The aim is to identify the thickness of a film with (010) faces for which IrMoO5 (Amm2) exhibits a work function of 5.05 eV within 0.01 eV. The calculations employ PBE as implemented in SIESTA. The available runs are restricted to settings of 3.9, 5.9, 7.9 and 9.9 Å.

An initial calculation at 5.9 Å yields 5.30 eV. The first value is above the target, and a single point cannot show the trend. A run at 9.9 Å therefore follows, giving 5.02 eV. With the target enclosed by the results at 5.9 Å and 9.9 Å, we proceed to 7.9 Å, which lies between them, and obtain 5.05 eV. This falls within the tolerance, and the search is accordingly concluded.

A summary of all runs, arranged in the order in which they were made, is provided below.

| thickness (Å) | work function (eV) |
|---|---|
| 5.9 | 5.30 |
| 9.9 | 5.02 |
| 7.9 | 5.05 |